# Screening crystals of space group R-3m for a given volume per atom

The goal is a crystal with a volume per atom of 15.1 Å³. A deviation of up to 0.8 Å³ is accepted. There are 10 crystals of space group R-3m to choose from. We calculate them one by one with PBE in VASP 6.6.1. Each candidate is listed below with its known mean atomic mass.

```
candidate	mean atomic mass (u)
K4Ni7Ge2	54.8
Cs2Rb2PI	99.1
MgZrN2	35.9
NaIn	68.9
VFe2Rh	66.4
Al2CuB6	20.3
TiV2Ni9	56.5
GdYSb2	122.4
KNaCl2	33.2
YbMnO2	65.0
```

Earlier work on crystals of space group R-3m shows a trend. A higher mean atomic mass mostly comes with a larger volume per atom. The next candidate is chosen with this in mind.

1. First comes YbMnO2. Its result is 12.0 Å³.
2. This is too low. So a crystal with a higher mean atomic mass is next: NaIn, with a mean atomic mass of 68.9 u. It gives 28.1 Å³.
3. Since the result is too high, VFe2Rh comes next. Its mean atomic mass of 66.4 u is lower. The calculation gives 12.1 Å³.

The search ended without a match. The results so far and the search rule place the wanted crystal at a mean atomic mass between 66.4 u and 68.9 u. No untried candidate falls in that range. The closest result was that of VFe2Rh, at 12.1 Å³.